At what biaxial strain in the (0001) plane does the mean nearest-neighbour distance of CdSn3Se2S2 (R-3m) reach 2.852 Å, to within 0.001 Å? Calculations with PET-OMAD-S in UPET answer the question. The calculations can only be run at a fixed set of settings, however: -1, -0.5, 0, +0.5 and +1 %.

The first run, at +0.5 %, gives 2.860 Å. So far the value is too high. Since stretching a crystal usually moves its atoms apart, the next setting to try is −0.5 %, which gives 2.852 Å. Close enough to the target of 2.852 Å, that result ends the search.